## Band gap of Al2Ga3As2P3 (R3m) as a function of shear strain between [0001] and [1-100]

Calculations with PBEsol in ABINIT were used to determine the shear strain between [0001] and [1-100] at which the band gap of Al2Ga3As2P3 (R3m) reaches 1.09 eV, within 0.01 eV. No settings other than 0, +1.5, +3 and +4.5 % were considered in the calculations.

A first run is made at 0 %. It gives 1.13 eV.

The extreme setting used first gave too high a value. Consequently, only the settings on one side were left to be tried, and the run with +3 % followed, yielding 1.03 eV.

The last two runs, joined by a straight line, place the target at about +1.2 %. At +1.5 %, the nearest setting available, 1.09 eV is obtained.

This value lies within the tolerance, so the search was concluded after three runs.